The goal is a uniaxial stress of 8.17 GPa for SiC (NiAs type), within 1.00 GPa, by adjusting the strain along [11-20] under uniaxial stress. The runs below were done with LDA in SIESTA 5.4.2. Of all the settings one might want, only -2, -1, +1 and +2 % can actually be computed.

I started at -1 %, which gives -5.79 GPa. Here it helps to recall that more stretching needs more tensile stress. The value is currently too low, so the next run uses +1 % and gives 5.52 GPa. That moved in the right direction but not far enough. Going further, to +2 %, gives 10.70 GPa. The search ends without a match. Settings +1 % and +2 % are neighbours, and their results bracket 8.17 GPa, yet both fall outside the tolerance. Of the two, +2 % comes closest at 10.70 GPa. Interpolating linearly between them puts the target at roughly +1.5 %.